We look for the biaxial strain in the (001) plane that brings the lattice thermal conductivity at 300 K of SnO2 (rutile) to 28.69 W/(m K) within 0.60 W/(m K), calculating with PET-OMat-S in UPET 0.3.1. The possible settings for a run are limited to 0, +1.5, +3 and +4.5 %, so the answer has to be found among these values.

A first calculation at 0 % returns 34.83 W/(m K).

The value obtained at the extreme setting used first is too high. This leaves only the settings on one side to be examined, beginning with +1.5 %, for which the calculation gives 32.56 W/(m K).

A linear estimate from the last two points puts the target near +4.1 %, so the run is made at +4.5 %, the closest setting available, and gives 22.04 W/(m K).

A straight line through the last two runs reaches the target at about +2.6 %. The nearest available setting is +3 %, which gives 28.39 W/(m K).

The result lies close enough to the target of 28.69 W/(m K), and the search stops after four runs.